### A search of crystals that contain lead for a target effective electron mass

We wish to identify which of 13 crystals that contain lead comes within 0.030 mₑ of an effective electron mass of 0.455 mₑ. Each candidate is calculated separately in VASP with PBEsol. We start from earlier calculations, which provide the minimum direct gap of each candidate. The following table summarizes them.

| candidate | structure | minimum direct gap (eV) |
|---|---|---|
| CaSn2PbO6 | R3m | 1.308 |
| Ca2PbO4 | I4/mmm | 1.867 |
| Sr3Hf2PbO9 | P-3m1 | 3.386 |
| Si2SnPbO8 | Cmmm | 0.904 |
| HfTiPb2O6 | Imm2 | 2.715 |
| Ge2PbTe2Se | P3m1 | 0.469 |
| TiZn2PbO6 | R3 | 1.574 |
| BaTi2PbO6 | Pm | 1.965 |
| Tl2SnPbI6 | P4/mmm | 0.443 |
| MgPbSeS | Pmm2 | 1.679 |
| NbPb2BiO6 | I4/m | 1.619 |
| PbSe2O5 | P2_1/c | 3.009 |
| Cs2Pb2IBr5 | Cmmm | 1.460 |

Within crystals that contain lead, earlier results show that the effective electron mass is mostly larger when the minimum direct gap is larger. This observation guides the choice that follows.

To begin with, we calculate BaTi2PbO6 and find an effective electron mass of 0.813 mₑ. The result lies above the target. We therefore turn to CaSn2PbO6, which has a smaller minimum direct gap of 1.308 eV, and obtain 0.247 mₑ. From a straight line through the last two results we estimate a minimum direct gap of about 1.549 eV. The best match among the remaining crystals is TiZn2PbO6 (1.574 eV), for which we find 0.371 mₑ. The last two results define a straight line, which reaches the target at a minimum direct gap of approximately 1.754 eV. The remaining candidate nearest to this is MgPbSeS, with 1.679 eV, and it gives 0.426 mₑ. Its value matches the target of 0.455 mₑ within the tolerance, so this crystal is the one we sought.